The task is to find the pressure at which ZrTiSiGe (Pm) has a lattice parameter a of 2.848 Å, to within 0.006 Å, using calculations with PBEsol in the unnamed code. Only 0, 4, 8 and 12 GPa are available as settings for the runs, and any answer must be chosen from among them.

Our first run is at 0 GPa, and it comes out at 2.964 Å.

Our current result is too high, and we know that pressure usually shortens the lattice parameters. This tells us which side of the range to search, and the next run, with 4 GPa, gives 2.918 Å.

Since the last step helped but fell short, we take a further step to 8 GPa. The result is 2.880 Å.

A linear estimate from the last two runs puts the target at roughly 11.4 GPa. The nearest setting available is 12 GPa, which gives 2.849 Å.

The result is within the accepted tolerance, so we can stop.